The question is which of 12 crystals that contain indium has a minimum direct gap within 0.07 eV of 0.42 eV. Calculations with PBE+D3(BJ) in SIESTA 5.4.2 are made for one candidate after another. The geometries used here come from an earlier relaxation with PBEsol.

The mean atomic mass of each candidate is already known and listed below.

<table>
<tr><th>candidate</th><th>mean atomic mass (u)</th></tr>
<tr><td>Ga3InN4 (P-4m2)</td><td>47.50</td></tr>
<tr><td>Ga3InP4 (P-4m2)</td><td>55.99</td></tr>
<tr><td>In2AsP (I-42d)</td><td>83.88</td></tr>
<tr><td>AlIn2AsP2 (I-4m2)</td><td>65.58</td></tr>
<tr><td>AlGaIn2S6 (Cm)</td><td>51.87</td></tr>
<tr><td>Al2GaInO6 (Pm)</td><td>33.45</td></tr>
<tr><td>AlInCu2O4 (P-3m1)</td><td>41.61</td></tr>
<tr><td>AlGa3In2As6 (Cm)</td><td>76.28</td></tr>
<tr><td>Al7InN8 (P4/mmm)</td><td>25.98</td></tr>
<tr><td>Al2GaInS6 (Pm)</td><td>43.09</td></tr>
<tr><td>Ga2InP3 (P3m1)</td><td>57.86</td></tr>
<tr><td>GaIn4AsP4 (Cm)</td><td>72.78</td></tr>
</table>

Within crystals that contain indium, earlier results show a trend. Those whose mean atomic mass is higher mostly have a minimum direct gap that is smaller. This trend guides which candidate is taken next.

The first calculation is for Al2GaInO6. It yields a minimum direct gap of 2.01 eV.

Since the result is too high, AlIn2AsP2 is chosen next for its higher mean atomic mass of 65.58 u. It yields 1.06 eV.

Since the result lies above the target, a crystal with a higher mean atomic mass is taken next: AlGa3In2As6, at 76.28 u, which gives 0.32 eV.

A straight line through the last two results puts the target at a mean atomic mass of about 74.83 u. Of the crystals left, GaIn4AsP4 comes nearest (72.78 u) and gives 0.63 eV.

The search ended after four runs without a match. The results so far and the rule that guided the search place the wanted crystal at a mean atomic mass between 72.78 u and 76.28 u. None of the untried candidates has a mean atomic mass in that interval. The closest result was that of AlGa3In2As6, at 0.32 eV.